Using PBEsol in GPAW, we search for the pressure that gives Mn2CoIr (C2/m) a volume per atom of 11.180 Å³, within 0.010 Å³. The choice is limited to 0, 2.5, 5 and 7.5 GPa, because runs were possible only at these settings.

The first run, at 0 GPa, gives 11.350 Å³. Up to this point the value was too high. It is known that pressure lowers the volume per atom, so the search moved to 2.5 GPa and obtained 11.254 Å³.

A straight line through the last two runs reaches the target at about 4.4 GPa. The nearest available setting is 5 GPa, which gives 11.176 Å³. With 11.176 Å³ at 5 GPa, the target is met after three runs.